Identifying a crystal with a prescribed effective electron mass among crystals that contain gallium

Among 13 crystals that contain gallium, one with an effective electron mass of 0.31 mₑ within 0.01 mₑ is sought. Candidates are calculated one after the other with r2SCAN using VASP. The band gap of each candidate is known from earlier calculations and is listed in the following table.

```
candidate	structure	band gap (eV)
AlGaS3	Cc	2.776
Sc6Al3GaN10	Amm2	0.728
Sr2GaSbO6	Fm-3m	1.809
AlGa4P5	R3m	1.857
AlGa2InSbAs3	Cm	0.400
Al3Ga2In2Sb7	I-4m2	0.809
ScAlGa4N6	Cm	2.836
Al2GaIn5Te8	C2	0.517
Y5GaN6	P-6m2	1.375
Ga2AgAuS4	P222_1	1.192
AlGaB2N4	Cm	4.481
GaAl3N4	P-4m2	3.817
ZnAlGaSe4	I-4	2.532
```

For crystals that contain gallium, previous results suggest that the band gap and the effective electron mass tend to rise together: those with a larger band gap mostly have a larger effective electron mass. This serves as a guide in the present search.

The search begins with Ga2AgAuS4, for which the calculation gives 0.18 mₑ.

The result is below the target, which points to a crystal with a larger band gap. For ZnAlGaSe4, with a band gap of 2.532 eV, the value obtained is 0.19 mₑ.

To raise the result, a candidate with a larger band gap is selected, namely GaAl3N4 (3.817 eV). It yields 0.38 mₑ.

Since the result exceeds the target, the next candidate is chosen with a smaller band gap. This is ScAlGa4N6, with a band gap of 2.836 eV, and its calculation yields 0.23 mₑ.

After four runs, the search ends without a match. The results so far, read together with the rule that guided the search, place the wanted crystal at a band gap between 2.836 eV and 3.817 eV. However, none of the remaining candidates falls within this interval. The closest result was that of GaAl3N4, at 0.38 mₑ, against a target of 0.31 mₑ.